The aim of this numerical experiment is to find, among 10 crystals of space group C2, one whose effective hole mass is 0.41 mₑ within 0.09 mₑ. The effective hole mass is calculated with PBEsol in GPAW, one candidate at a time. Values of the band gap from earlier calculations are available for all candidates and are listed below.

```
candidate      band gap (eV)
Zn2Sn2AsP3             0.563
MgZn4CdSe6             1.236
MgZn4CdS6              1.976
Zn2Cu4SiGeS8           0.896
MgZn4CdTe6             1.232
MgZn4CdO6              0.697
Mg2Ag4SiGeTe8          0.362
Al3In4As7              0.529
Zr2Se3S                1.389
Si2CO6                 6.187
```

For crystals of space group C2, earlier results indicate that a larger band gap mostly comes with a larger effective hole mass, so the next candidate is picked accordingly.

1. As the first candidate we take Zr2Se3S. Its effective hole mass comes out at 2.43 mₑ.
2. The result is above the target, so we continue with Mg2Ag4SiGeTe8, a candidate with a smaller band gap (0.362 eV), and obtain 0.16 mₑ.
3. By a straight line through the last two results, the target lies near a band gap of 0.475 eV. Al3In4As7 comes closest among the rest (0.529 eV) and gives 0.11 mₑ.
4. The result for Al3In4As7 moved away from the target, contrary to the rule of thumb, so the band gap is evidently not the only factor. The search continues nonetheless. Since the result lies below the target, we turn to a crystal with a larger band gap, namely Zn2Cu4SiGeS8 at 0.896 eV. It gives 0.53 mₑ.
5. The straight line through the last two results hits the target near 0.791 eV in band gap. Of the crystals left, MgZn4CdO6 is nearest, with 0.697 eV. It comes out at 0.43 mₑ.

This lies within the tolerance around the target of 0.41 mₑ, so this crystal is the one sought, found after five runs.